At what biaxial strain in the (001) plane does the band gap of Cs2AgBiCl6 (Fm-3m) reach 3.806 eV, within 0.010 eV? Calculations with evGW@r2SCAN in VASP 6.6.1 answer this question. Before these calculations, the structures were relaxed with HSE06. The settings open to calculation are -2.25, -1.5, -0.75 and 0 %.

Starting at 0 %, we obtain 4.057 eV.

With the first run at the edge of the range and its value too high, one side of the range is closed. The next run is at −1.5 %. Its value is 3.896 eV.

A linear estimate from the last two runs puts the target near −2.34 %. We run at −2.25 %, the closest available setting, and obtain 3.809 eV.

The result falls within the tolerance around the target. The search is complete after three runs.